Which of the crystals that contain lithium has the wanted minimum direct gap

This entry searches 14 crystals that contain lithium for one with a minimum direct gap of 1.226 eV, allowing 0.100 eV. I calculate candidates in turn with PBEsol, using the unnamed code. The formation energy of each candidate is known from earlier calculations and is listed below.

| candidate | structure | formation energy (eV/atom) |
|---|---|---|
| Li6BrClO2 | P4/mmm | -1.8165 |
| LiCuO | Cmme | -1.0580 |
| Li4TiCO6 | C2 | -2.2258 |
| Li3AlGa2O6 | P-31m | -2.2183 |
| Ca3LiMgB3N6 | R-3m | -1.1144 |
| LiAlSe2 | I-42d | -1.0596 |
| KLiNb2O6 | R3m | -2.5636 |
| LiTaCu2Te4 | P-42m | -0.3404 |
| KNa2LiO2 | I4mm | -1.2663 |
| LiCuO | Cmcm | -1.0984 |
| LiBiO2 | R-3m | -1.3409 |
| Li2YInO4 | I-4m2 | -2.3574 |
| LiYS2 | I-42d | -1.6576 |
| LiWSbO6 | Imma | -1.8489 |

Earlier results for crystals that contain lithium show that those with a higher formation energy mostly have a smaller minimum direct gap. This guides the choice of the next candidate.

First candidate: KLiNb2O6, with a minimum direct gap of 2.492 eV. The result is above the target. I turn to a crystal with a higher formation energy, LiWSbO6 (-1.8489 eV/atom), which gives 3.072 eV. The result for LiWSbO6 goes against the guide, so formation energy cannot be the only factor. The search continues from here. Since the value is too high, a higher formation energy is needed. LiCuO (Cmme) has -1.0580 eV/atom and gives 1.219 eV. This is the crystal that was looked for, so the search ends here.